Searching crystals that contain arsenic for a given minimum direct gap

I look for a minimum direct gap of 0.701 eV, within 0.100 eV, among 15 crystals that contain arsenic. The calculations are done with PBE in SIESTA, one crystal at a time.

What I have to start with is the mean atomic mass of each candidate, listed below.

| candidate | structure | mean atomic mass (u) |
|---|---|---|
| Al3SbAsP | Cm | 51.43 |
| SrZn2As2 | P-3m1 | 73.64 |
| Ga3As2P | P6_3mc | 65.00 |
| Al3GaAs3P | Cm | 50.80 |
| Li2TaAsO6 | R-3 | 36.57 |
| CdAs | Pbca | 93.67 |
| YAsO4 | I4_1/amd | 37.97 |
| Ga3AlAs4 | P3m1 | 66.98 |
| Al2Ga2Sb3As | R3m | 79.20 |
| Ga3As2P | Imm2 | 65.00 |
| Al2AsP | Cm | 39.96 |
| Ga2In3As2P3 | Cm | 72.67 |
| Mg4As2O9 | P-3c1 | 26.07 |
| Ga4AsP3 | R3m | 55.84 |
| Al4SbAs3 | R3m | 56.81 |

Earlier results tell me that, for crystals that contain arsenic, the minimum direct gap mostly goes down when the mean atomic mass goes up. This guides which candidate I try next. For Li2TaAsO6, the first candidate, I find 2.666 eV. Since the value lies above the target, I choose a crystal with a higher mean atomic mass. This is Ga2In3As2P3 (72.67 u), which gives 0.269 eV. A straight line through the last two results puts the target at a mean atomic mass of about 66.16 u. Of the crystals left, Ga3AlAs4 comes nearest, at 66.98 u, and it gives 0.377 eV. A linear estimate from the last two runs gives a mean atomic mass of about 49.91 u. The closest candidate still available is Al3GaAs3P, at 50.80 u, and it comes out at 1.465 eV. Too high, then. I move to Ga3As2P (P6_3mc), whose mean atomic mass is higher at 65.00 u, and get 0.636 eV. This is near enough to 0.701 eV, and I take this crystal as the one sought.